## Finding the share of O replaced by N that gives Sc2SiGeO7 (Cm) a chosen lattice parameter c

For Sc2SiGeO7 (Cm), we want the share of O replaced by N that gives a lattice parameter c of 4.8173 Å within 0.0030 Å. Calculations with r2SCAN in VASP settle this. We can run the calculations at 0, 4.76, 7.14 and 14.29 %, and at no other settings.

The first run, at 4.76 %, gives 4.8349 Å. The result lies too high. A single run shows no direction, so we add one at 14.29 %, giving 4.8753 Å. A linear estimate from the last two runs puts the target near 0.6 %. We run at 0 %, the closest setting available, and get 4.8164 Å. This meets the target of 4.8173 Å within the tolerance, so no further runs are needed. In total the search took three runs.